Finding the biaxial strain in the (100) plane at which GaInAsP (Pm) reaches a set volume per atom

Sought is the biaxial strain in the (100) plane that brings the volume per atom of GaInAsP (Pm) to 23.518 Å³, to within 0.040 Å³, as calculated with PET-MAD-S 1.6+D3(BJ) in UPET. The setting must be one of -1.2, 0, +1.2 and +2.4 %, as no other runs are possible.

Starting at 0 %, the result is 23.772 Å³. The value so far is too high. Since stretching a crystal usually gives it more volume, the next setting is −1.2 %, which gives 23.490 Å³. The search therefore ends here, after two runs, with a result close enough to 23.518 Å³. Between the runs, an interpolation gives about −1.08 % for exactly 23.518 Å³.